## Which biaxial strain in the (100) plane yields the wanted mean nearest-neighbour distance in In3Sb2As (I-4m2)

The goal is the biaxial strain in the (100) plane at which In3Sb2As (I-4m2) has a mean nearest-neighbour distance of 2.7895 Å, to within 0.0010 Å. Each run uses MACE-MPA-0 in MACE 0.3.16. The choice of setting is limited to -0.75, 0, +0.75 and +1.5 %.

The first setting tried is -0.75 %. It yields 2.7730 Å.

The value so far is too low. Since stretching a crystal usually moves its atoms apart, the next setting is +0.75 %. It gives 2.7900 Å.

That is within the tolerance, so no further run is needed. Total: two runs.